We are given 8 silicon-doped crystals and wish to find one whose maximum gap near the Fermi level lies within 0.05 eV of 0.86 eV. The maximum gap near the Fermi level is computed for a single candidate at a time, with r2SCAN in the unnamed code. For each candidate the distance to the site's neighbours has been calculated before, and the values are listed in the table.

```
candidate,crystal structure,defect,mean distance to neighbours (Å)
MgGeP2,Pna2_1,"Si-doped, cell of 32 atoms",2.2590
Cu2GeO4,I4_1/amd,"Si-doped, cell of 28 atoms",1.6482
AlGaAsP,Pm,"Si-doped, cell of 48 atoms",2.3913
In7As4P3,R3,"Si-doped, cell of 28 atoms",2.5650
Al4In3As7,R3m,"Si-doped, cell of 42 atoms",2.4574
CdSe,wurtzite,"Si-doped, cell of 36 atoms",2.6062
In4AsP3,P-43m,"Si-doped, cell of 32 atoms",2.5641
Al2Os,I4/mmm,"Si-doped, −1.6% biaxial strain in the (001) plane, cell of 48 atoms",2.7808
```

Earlier results for silicon-doped crystals show that those with a larger distance to the site's neighbours mostly have a smaller maximum gap near the Fermi level. We use this to guide the choice. Take Si-doped In7As4P3 first. Its calculated maximum gap near the Fermi level is 0.39 eV. Since the value is too low, we choose Si-doped AlGaAsP, with a smaller distance to the site's neighbours of 2.3913 Å, and obtain 1.53 eV. A straight line through the last two results puts the target at a distance to the site's neighbours of about 2.4934 Å. Of the candidates left, Si-doped Al4In3As7 (2.4574 Å) comes nearest, and it gives 1.11 eV. Since the value is too high, we choose Si-doped In4AsP3, with a larger distance to the site's neighbours of 2.5641 Å, and obtain 0.69 eV. The search closes without a result. Both the rule used to choose candidates and the values computed so far point to a distance to the site's neighbours in the interval from 2.4574 Å to 2.5641 Å, and no candidate left untested lies in it. Of the crystals examined, Si-doped In4AsP3 came closest, at 0.69 eV.